We have 10 crystals of three elements and want one whose mean nearest-neighbour distance is 2.4190 Å, give or take 0.0400 Å. The mean nearest-neighbour distance is calculated with SevenNet at the SevenNet-0 level, one crystal at a time. Before we start, here is the mean atomic mass of each candidate, which is known in advance.

| candidate | mean atomic mass (u) |
|---|---|
| NbMnRu2 (Heusler) | 87 |
| In2CdAg5 (I4/mmm) | 110 |
| Pd5PtSi3 (Amm2) | 90 |
| Sc3C2Cl (P-3m1) | 32 |
| HfNbCl6 (Fm-3m) | 61 |
| GaInTe3 (P6_3/mmc) | 113 |
| Si2P2O (Cmc2_1) | 27 |
| MgInBi (P4/nmm) | 116 |
| Ca2NbO4 (I4/mmm) | 34 |
| MgMoO4 (Cmcm) | 31 |

We can use earlier results for crystals of three elements here: those with a higher mean atomic mass mostly have a larger mean nearest-neighbour distance, so this guides the choice. The first candidate is GaInTe3. Its mean nearest-neighbour distance comes out as 2.8542 Å. Since the value is too high, we look for a lower mean atomic mass. NbMnRu2 has 87 u, and its result is 2.6914 Å. The last two results define a straight line that reaches the target at a mean atomic mass of about 43 u. Ca2NbO4, with 34 u, is the closest of the remaining crystals, and it gives 2.0799 Å. If we draw a straight line through the last two results, the target falls at a mean atomic mass of roughly 63 u. The closest remaining candidate is HfNbCl6 (61 u), which gives 2.4454 Å. This is close enough, so this crystal is our answer after four runs.